Using r2SCAN in VASP 6.6.1, we look for the biaxial strain in the (0001) plane that brings the volume per atom of Li3SbS3 (R-3) to 20.61 Å³, within 0.04 Å³. The set of possible runs is fixed: -2, -1, 0 and +1 %.

A first calculation at 0 % yields 20.92 Å³. The current value is too high. It is known that stretching a crystal usually gives it more volume, so −2 % is the sensible next step. The run at −2 % gives 20.41 Å³. From a straight line through the last two runs, the target should lie near −1.2 %. A run at −1 %, the nearest setting on offer, gives 20.61 Å³. That is close enough to the target of 20.61 Å³, and the search stops after three runs.